**Biaxial strain in the (110) plane as a control on the mean nearest-neighbour distance of RhO2 (rutile)**

For RhO2 (rutile), we search for the biaxial strain in the (110) plane that yields a mean nearest-neighbour distance of 1.891 Å within 0.003 Å, running PET-MAD-S 1.6 calculations in UPET. Runs are available at -4.5, -3, -1.5 and 0 % and at no other settings.

We begin at 0 % and obtain 1.947 Å. The value so far is too high. Since stretching a crystal usually moves its atoms apart, the search moves to -3 %, which gives 1.914 Å. The two most recent runs define a straight line that meets the target at about -5.1 %. The run at -4.5 %, the nearest available setting, gives 1.892 Å. This is within the tolerance of the target value, so the search ends.